Search among crystals that contain magnesium for a given maximum zone-centre phonon frequency without LO shift

Target: a maximum zone-centre phonon frequency without LO shift of 3802.31 cm⁻¹, within 100.00 cm⁻¹, among 12 crystals that contain magnesium. Each candidate is calculated in turn with PBE+D3(BJ) in VASP 6.6.1. Values of volume per atom from earlier calculations are given for each candidate in the table below.

```
candidate    structure  volume per atom (Å³)
MgGeO2            P4mm                  14.8
MgSn3O4             Cm                  15.8
MgZnBr4           C2/m                  25.8
Mg2SbS2       P6_3/mmc                  23.0
MgHgI4          P2_1/m                  39.7
MgSe       zinc blende                  25.8
MgSiN2             R3m                  10.8
MgZnCl4           P2/m                  21.6
MgBr2        CdI2 type                  26.3
MgGeO3            P4mm                  11.4
MgZnH4O4          P2/m                   8.0
CaMgH4O4          C2/m                   9.3
```

Previous results for crystals that contain magnesium indicate that a larger volume per atom mostly comes with a lower maximum zone-centre phonon frequency without LO shift. Candidates were chosen with this in mind.

The first candidate is MgSiN2, with a maximum zone-centre phonon frequency without LO shift of 1048.96 cm⁻¹. Too low. Next comes MgZnH4O4, whose volume per atom is smaller (8.0 Å³). Result: 3719.90 cm⁻¹. The crystal sought has been found.